This section asks what biaxial strain in the (0001) plane brings the band gap of LuYAl2O6 (P-3m1) to 3.810 eV. A tolerance of 0.020 eV applies, and the calculations use optB88-vdW in SIESTA. The geometries used here come from an earlier relaxation with PBEsol. Runs can be carried out at -3.6, -2.4, -1.2 and 0 %, and at no other setting.

Starting at 0 %, the calculation returns 3.714 eV. The opening run, at an outermost setting, returned a value below the target. All remaining candidates lie on one side of it. The search continues with −1.2 %, which gives 3.821 eV.

This meets the target of 3.810 eV within the tolerance. Two runs were needed in total. The exact target of 3.810 eV would correspond to about −1.08 %, by interpolation between the runs.